Search for the pressure that yields a target band gap in Si4GeSnO12 (C2)

For Si4GeSnO12 (C2), the pressure yielding a band gap of 3.776 eV to within 0.005 eV is sought. PBEsol calculations with ABINIT 10.8.3 are used for this purpose. No settings other than 0, 2, 4 and 8 GPa were available for the calculations.

The search is started at 0 GPa, where 3.691 eV is obtained. The value from the first run at an extreme setting was found to be too low, which left settings on one side only. 4 GPa was taken next and gave 3.775 eV. With this value, the target of 3.776 eV is reached within the tolerance after two runs, and the search was stopped.